# Computational search for a given density in crystals of the Cu3Au type

From a set of 9 crystals of the Cu3Au type, a crystal with a density of 6.020 g/cm³, within 0.500 g/cm³, is to be found by successive vdW-DF-cx calculations with SIESTA 5.4.2.

The candidates are listed below together with their known mean atomic masses.

```
candidate  mean atomic mass (u)
FeIr3                       158
Cu3Au                        97
Cu3Pd                        74
Fe3Pd                        68
HfIr3                       189
NiCu3                        62
FePd3                        94
ScIn3                        97
ScAl3                        31
```

Candidates are selected on the basis that, for crystals of the Cu3Au type, earlier results mostly link a higher mean atomic mass with a higher density. The first candidate, FePd3, yields a density of 11.058 g/cm³. A lower mean atomic mass is sought next because the value is too high, and NiCu3, with a mean atomic mass of 62 u, gives 9.351 g/cm³. As the result is too high, ScAl3 is calculated next, its mean atomic mass of 31 u being lower. It yields 3.034 g/cm³. The search was concluded without a match. Based on the results obtained and the selection rule applied, the sought crystal is expected to have a mean atomic mass between 31 u and 62 u, but no untried candidate falls within this interval. The closest result, 3.034 g/cm³, was obtained for ScAl3.